Finding the biaxial strain in the (001) plane at which HfIr3 (Cu3Au type) reaches the wanted minimum optical phonon frequency

My goal was a minimum optical phonon frequency of 136.62 cm⁻¹ for HfIr3 (Cu3Au type), within 0.70 cm⁻¹, by adjusting the biaxial strain in the (001) plane. I did the calculations in the unnamed code at the PBEsol level. Any run I do has to be at one of -1.2, 0, +1.2 and +2.4 %, as no other settings are possible.

I started at 0 % and got 134.62 cm⁻¹.

Since the value was too low and one run says nothing about the direction, I checked −1.2 % too and found 136.26 cm⁻¹.

This is close enough to 136.62 cm⁻¹, and the search ended with that run.